Among 16 crystals of space group Amm2, we look for a Fermi velocity of 5.343 ×10⁵ m/s, to within 0.300 ×10⁵ m/s, running PBE in VASP for one candidate after another. Relaxation of the structures had been done with PBEsol ahead of these runs.

The table below lists the mean atomic mass of each candidate, which is already known.

```
candidate  mean atomic mass (u)
MnWC2                     65.70
InAgSn                   113.80
CaZrSi2                   46.87
Sc2SiGe                   47.66
VMnC2                     32.48
InNiSn                    97.41
InCuSn                    99.03
CuBiS2                    84.16
MnCrC2                    32.74
CuPt                     129.31
SrZrSi2                   58.75
InPdSn                   113.32
NbMnC2                    42.97
Ca2GaSn                   67.15
TaNbB2                    73.87
TaMnC2                    64.98
```

Among crystals of space group Amm2, earlier results show that a higher mean atomic mass mostly goes with a higher Fermi velocity, and the choice follows this. Starting with InNiSn gives 7.057 ×10⁵ m/s. Too high. Turning to a lower mean atomic mass, the next candidate is TaNbB2 (73.87 u), which gives 6.087 ×10⁵ m/s. From the last two results, a straight line points to a mean atomic mass near 55.81 u. Running SrZrSi2, at 58.75 u, gives 3.985 ×10⁵ m/s. Linear estimate: a mean atomic mass near 68.52 u. The closest remaining candidate is Ca2GaSn at 67.15 u, which yields 4.380 ×10⁵ m/s. Between 67.15 u and 73.87 u is where the mean atomic mass of the wanted crystal should lie, judging by the results so far and the rule used for the search. No untried candidate lies in that range, so the search ends without a result. The closest value, 6.087 ×10⁵ m/s, belongs to TaNbB2.